The question here is at which biaxial strain in the (001) plane the volume per atom of Al3Co2CuRu2 (P2/m) reaches 12.886 Å³, to within 0.020 Å³. We answer it with SevenNet-0 calculations in SevenNet. We can run calculations at -1.5, 0, +1.5 and +3 % and at no other settings.

Starting at 0 %, the result is 12.746 Å³.

The value so far is too low. Since stretching a crystal usually gives it more volume, the next run moves to +1.5 %, which gives 12.874 Å³.

That is close enough to the target of 12.886 Å³, and the search stops after two runs.